## Finding the biaxial strain in the (0001) plane that gives Si5GeN8 (R-3m) a chosen strain normal to the plane

At what biaxial strain in the (0001) plane does the strain normal to the plane of Si5GeN8 (R-3m) come to 0.39 %, within 0.04 %? I answered this with PBEsol calculations in VASP. For this part of the report, the only settings that could be modelled were -1.5, -0.75, +0.75 and +1.5 %.

I started at +0.75 %, which gives −0.19 %. It is known that a crystal that is stretched in a plane usually gets thinner across it. As the result up to this point was too low, this pointed towards −0.75 %, which gave 0.20 %. A straight line through the last two runs reaches the target at about −1.48 %. The nearest available setting is −1.5 %, which gives 0.40 %. Since this is within the tolerance, the search stopped at this point, having taken three runs.